### Finding the strain along [0001] under uniaxial stress at which CrSi2 (P6_422) reaches a chosen density

For CrSi2 (P6_422), the question is what strain along [0001] under uniaxial stress gives a density of 5.29 g/cm³, within 0.01 g/cm³. Runs at different settings were calculated in SIESTA with LDA. No settings other than -2.4, -1.2, 0, +1.2 and +2.4 % can be used in the calculations.

The first run, at 0 %, gives 5.25 g/cm³.
At this stage the value is too low. Since stretching a crystal usually lowers its density, the search moved to -1.2 %, and the calculation there gave 5.29 g/cm³.
This result is close enough to the target of 5.29 g/cm³, and the search stops after two runs.